Search over strain along [11-20] under uniaxial stress for Pb4Te3Se (R-3m). Goal: volume per atom 34.07 Å³ ± 0.04 Å³. Each run uses rev-vdW-DF2 in CP2K 2026.2. Runs are available only at -3, -1.5, 0, +1.5 and +3 %.

The search begins at −3 %, with a result of 33.86 Å³. Stretching a crystal usually gives it more volume. With the value too low, the next run uses 0 % and gives 34.26 Å³. From a straight line through the two latest results, the target is expected near −1.4 %. At −1.5 %, the nearest setting available, the result is 34.06 Å³. This is within tolerance. The search ends.